Here I determine, with LDA calculations in CP2K 2026.2, the pressure at which HgPbSeS (R3m) has a volume per atom of 22.2 Å³ within 0.1 Å³. Runs were possible only at 0, 1, 2 and 4 GPa, so the answer is limited to these settings.

Starting at 0 GPa, I get 23.3 Å³. The last result was too high. Since pressure lowers the volume per atom, the target lies toward 2 GPa, and that run gave 22.7 Å³. A straight line through the last two runs reaches the target at about 3.7 GPa. The nearest available setting is 4 GPa, which gives 22.2 Å³. It meets the target of 22.2 Å³ within the tolerance, so I made no further runs.